Calculations with RPBE in the unnamed code are used to find the strain along [001] under uniaxial stress at which the volume per atom of Ca (fcc) equals 44.222 Å³ to within 0.009 Å³. Within this work, runs are possible at -3, -2, -1 and 0 % and at no other settings.

A first run is made at 0 % and gives 44.405 Å³. It is known that stretching a crystal usually gives it more volume. With the present value too high, the next run therefore uses −1 %, which yields 44.334 Å³. Linear estimation from the last two runs gives about −2.6 %. Of the available settings, −3 % lies nearest, and it yields 44.223 Å³. With this value inside the tolerance, the search is complete after three runs.